We searched for the pressure that gave TaNbMo2S8 (P-6m2) a volume per atom of 17.634 Å³, within 0.050 Å³. The calculations used PBE+D3(BJ) in GPAW. We could run the calculations at 0, 1, 2 and 4 GPa and at no other settings.

The first run was at 0 GPa. It gave 17.985 Å³.

The current value was too high. The next step followed from the fact that pressure lowers the volume per atom. We chose 1 GPa. It gave 17.661 Å³. That met the tolerance. The search was over after two runs.